Target: a mean nearest-neighbour distance of 2.7882 Å for NaLiSb2Se4 (Pmm2), within 0.0006 Å. Variable: strain along [001] under uniaxial stress. Method: PET-OMAD-S in UPET. The settings at which a run can be performed are -1, 0, +1 and +2 %, and no intermediate values are available.

A first calculation at 0 % gives 2.7924 Å. Too high. A second run at +1 % is needed to see which way the value moves. It gives 2.7881 Å. This meets the target of 2.7882 Å within the tolerance, and the search is complete after two runs.